In this example, the question is at which biaxial strain in the (111) plane the minimum optical phonon frequency of AlN (zinc blende) reaches 616 cm⁻¹, within 3 cm⁻¹. To answer it, we run calculations with PBE in Quantum ESPRESSO. For this question, the allowed settings are -2, -1, +1 and +2 %. A run at any other setting is not possible.

To begin, a run at -1 % yields 645 cm⁻¹. That is too high. With only one run, we do not yet know which way to go, so a second run is made at +2 %. It gives 597 cm⁻¹. A straight line through the last two runs reaches the target at about +0.8 %. The nearest available setting is +1 %, which gives 617 cm⁻¹. We are now within the tolerance, which ends the search after three runs.

All of the runs discussed so far are collected in the following table, from first to last.

| strain (%) | min. optical phonon at Γ (cm⁻¹) |
|---|---|
| -1 | 645 |
| 2 | 597 |
| 1 | 617 |